For ZnO (rock salt), the share of Zn replaced by Mg was sought at which the band gap equalled 1.19 eV to within 0.10 eV. The band gap was calculated with PBE using SIESTA 5.4.2. The calculations were restricted to 0, 25, 50, 75 and 100 %, and no other settings were available.

Starting at 50 %, the calculation gave a value of 1.55 eV.

The result exceeded the target. With only one run, the direction of change was not yet known, so a further run was made at 0 %, which gave 0.91 eV.

A linear estimate from the last two runs placed the target near 22 %. The run was made at the closest available setting, 25 %, and gave 1.15 eV.

This value satisfied the tolerance set for the target, and the search finished after three runs in total.